Which biaxial strain in the (001) plane brings the band gap of Si3GeO8 (P2/m) to 3.331 eV, within 0.030 eV? Calculations with PBE, done in VASP, settle this. Calculations can be done at -1, 0, +1 and +2 % and at no other setting.

Run 1 is at 0 %. It gives 3.516 eV. Too high. With one run, the way to go is unclear. The second run, at +2 %, gives 3.153 eV. A linear estimate from the last two runs gives about +1.0 %. The run is made at +1 %, the nearest setting. Result: 3.332 eV. The result is close enough to the target. No further run is needed.

Each run described above appears in the table, in the order in which it was made.

```json
[
  {"strain (%)": 0, "band gap (eV)": 3.516},
  {"strain (%)": 2, "band gap (eV)": 3.153},
  {"strain (%)": 1, "band gap (eV)": 3.332}
]
```